### Finding the pressure that gives TiNiSn (half-Heusler) a chosen lattice parameter a

We want the lattice parameter a of TiNiSn (half-Heusler) at 5.9043 Å, within 0.0050 Å. Calculations with PBE in GPAW 26.7.0 tell us which pressure achieves this. The answer has to come from a fixed set of settings, because runs are possible only at 0, 2.5, 5 and 7.5 GPa.

Our first setting is 0 GPa. It gives 5.9418 Å.

The last value is too high, and pressure usually shortens the lattice parameters. So we step to 2.5 GPa, where the calculation returns 5.9045 Å.

With this value inside the tolerance, the search is complete after two runs.